**Which of the crystals that contain zinc has the effective electron mass we want**

The task is to find, among 12 crystals that contain zinc, one with an effective electron mass of 0.07 mₑ, give or take 0.01 mₑ. Candidates are calculated one by one with PBEsol in VASP 6.6.1.

The table that follows sets out the band gap for each candidate, taken from earlier calculations.

```
candidate,structure,band gap (eV)
Na3ZnCl5,I4/mcm,3.6
CaZnO2,Cmmm,1.7
Mg3ZnS4,Cmmm,1.2
Zn2Cd2Te3Se,C2,0.8
Mg3ZnSi2Ge2O12,P1,3.0
ZnCd6S7,Cm,1.1
MgZn2S3,Imm2,2.4
Mg2Zn2CdS5,R3m,1.7
ZnSnO3,I4/mcm,0.5
Zn2SiSnO6,R-3,2.3
ZnCdCu4Si2Se8,Pm,0.4
Lu2ZnO4,I4/mmm,0.4
```

Earlier results for crystals that contain zinc show that those with a larger band gap mostly have a larger effective electron mass as well, which helps to guide the choice. We start with Na3ZnCl5, which gives 0.38 mₑ. The last result is too high. Going to a smaller band gap means Zn2Cd2Te3Se, with 0.8 eV, and its result is 0.07 mₑ. This is the crystal being sought, so the search ends here.